Crystals that contain nitrogen: selection by density

A search was made among 10 crystals that contain nitrogen for a density of 5.969 g/cm³, within 0.200 g/cm³, with each candidate calculated in turn using PET-OMAD-S in UPET.

Values of the mean atomic mass, already known for every candidate, are given in the table below.

```
candidate  structure  mean atomic mass (u)
NaLi3H8N4        I-4                  6.74
Sc2SeN        P4/mmm                 45.72
Al5BPN5         P3m1                 20.56
Al3InN4           Cm                 31.47
Al4P3N          Amm2                 26.86
HfRuN2         P-6m2                 76.89
ZrTi6N7         R-3m                 34.03
SrBe2N2       I4/mcm                 26.73
CaCN2          I-42d                 20.03
AlIn2N3        I-4m2                 49.77
```

The choice of candidates was guided by earlier results for crystals that contain nitrogen, in which the density was mostly higher where the mean atomic mass was higher.

1. The first calculation, for HfRuN2, yielded 12.073 g/cm³.
2. Being too high, the result led to the choice of ZrTi6N7, a crystal with a lower mean atomic mass of 34.03 u, which yielded 5.869 g/cm³.

This crystal matched the target of 5.969 g/cm³, and the search ended after two runs.